Identification of a crystal with a target entropy at 298 K among crystals of the CsCl type

The question to be answered is which of 12 crystals of the CsCl type has an entropy at 298 K of 47.5 J/(K·mol of atoms), within 1.0 J/(K·mol of atoms). The entropy at 298 K is calculated for one candidate at a time with PBEsol in Quantum ESPRESSO 7.5.

Below, each candidate is listed together with its known mean atomic mass.

| candidate | mean atomic mass (u) |
|---|---|
| LaZn | 102.1 |
| CaPd | 73.2 |
| YTl | 146.6 |
| LaCd | 125.7 |
| MgAu | 110.6 |
| YRh | 95.9 |
| LaTl | 171.6 |
| AlNi | 42.8 |
| LaHg | 169.8 |
| AlOs | 108.6 |
| CaCd | 76.2 |
| ScAu | 121.0 |

Earlier results for crystals of the CsCl type show that those with a higher mean atomic mass mostly have a higher entropy at 298 K. This is used to guide the choice of the next candidate. The first candidate chosen is MgAu. Its entropy at 298 K is calculated as 40.7 J/(K·mol of atoms). Since the result falls short of the target, the next candidate should have a higher mean atomic mass. YTl is chosen (146.6 u), and 49.3 J/(K·mol of atoms) is obtained. If the last two results are joined by a straight line, the target corresponds to a mean atomic mass of roughly 139.1 u. Among those not yet calculated, LaCd (125.7 u) is nearest, and the result is 52.6 J/(K·mol of atoms). The outcome for LaCd moves away from the target, so the mean atomic mass is seen to be an imperfect guide. The search is continued with the remaining candidates. A value above the target calls for a crystal with a lower mean atomic mass. The choice falls on ScAu (121.0 u), which yields 46.9 J/(K·mol of atoms). The crystal sought has thus been found, after four runs.